Among 11 films with (110) faces, which one has an ionisation energy of 4.84 eV, within 0.07 eV? HSE06 calculations in VASP are run for one candidate at a time. Geometries were not relaxed here. They were taken from a relaxation with PBEsol. The table below gives the band gap of every candidate. These values come from earlier calculations.

| candidate | crystal structure | film | band gap (eV) |
|---|---|---|---|
| HgTe(110) | zinc blende | 4.6 Å | 1.991 |
| Ga2Cu2Te3Se(110) | – | 8 Å, Se at the surface | 1.734 |
| InCuSe2(110) | I-42d | 4.1 Å | 2.152 |
| ZrPtSn2Te8(110) | – | 11 Å, Zr at the surface | 0.426 |
| Ga2SbP(110) | – | 8 Å, Sb at the surface | 0.706 |
| GaSb(110) | zinc blende | 13.0 Å | 1.084 |
| ZnO(110) | rock salt | 9.1 Å | 1.565 |
| InSb(110) | zinc blende | 11.6 Å | 1.178 |
| Na3Bi(110) | Fm-3m | 5.4 Å | 0.375 |
| LiTeH(110) | Pmc2_1 | 3.7 Å | 4.016 |
| CdSe(110) | zinc blende | 12.9 Å | 2.103 |

For films with (110) faces, band gap and ionisation energy mostly rise together: a larger band gap, a higher ionisation energy. This guides which candidate comes next.

The search starts with Ga2Cu2Te3Se(110). The result is 5.45 eV. Too high, so the search moves to a smaller band gap. InSb(110) has 1.178 eV and gives 4.88 eV. This is the one that was looked for, with the target of 4.84 eV met.